**Mn3Cu3Sn2 (Amm2): determination of the share of Cu replaced by Au that yields a target maximum atomic spin moment**

It is to be determined at which share of Cu replaced by Au the maximum atomic spin moment of Mn3Cu3Sn2 (Amm2) reaches 3.158 μB, within 0.040 μB. This is answered by calculations with PBE in VASP 6.6.1. Calculations can be performed only at 0, 33.3, 66.7 and 100 %.

The first run is made at 66.7 % and gives 3.368 μB. This value is above the target. Since the direction of the required change cannot be inferred from a single run, a second run is made at 0 %, which gives 2.830 μB. The last two runs are joined by a straight line, which meets the target at roughly 41 %. A run at 33.3 %, the nearest available setting, yields 3.176 μB. With this result inside the tolerance, the search is complete after three runs.